We search for the strain along [001] under uniaxial stress at which the minimum direct gap of SiGe5N8 (F-43m) equals 1.64 eV within 0.01 eV, using LDA in CP2K 2026.2. The structures used here come from an earlier relaxation with PBE. Runs can only be done at 0, +0.5, +1 and +1.5 %. Nothing in between is available.

A first run at 0 % gives a value of 1.76 eV. With the first run at an extreme setting giving too high a value, there was only one way to go, and +0.5 % was run next, giving 1.72 eV. The linear estimate from the last two runs puts the target near +1.50 %. We run at +1.5 %, the closest setting, and obtain 1.64 eV. That is close enough to the target of 1.64 eV, so the search stops here after three runs.